## Finding the pressure that gives MoSe2 (P6_3/mmc) a target band gap

Here I determine, with DD-r2SCANH calculations in VASP, the pressure at which MoSe2 (P6_3/mmc) has a band gap of 1.28 eV within 0.01 eV. I used structures that had been relaxed beforehand with r2SCAN+D3(BJ). I can give results for 0, 1, 2 and 3 GPa only, since these are the settings at which runs are possible.

The run at 3 GPa comes first and gives 1.06 eV. The first run uses the setting at one end of the range and gives a value that is too low. Only settings on one side remain, so 1 GPa comes next. It gives 1.19 eV.

From a straight line through the last two points, the target should lie at about -0.4 GPa. The closest setting I can use is 0 GPa, and it gives 1.28 eV. That is close enough to the target of 1.28 eV, and the search ends here.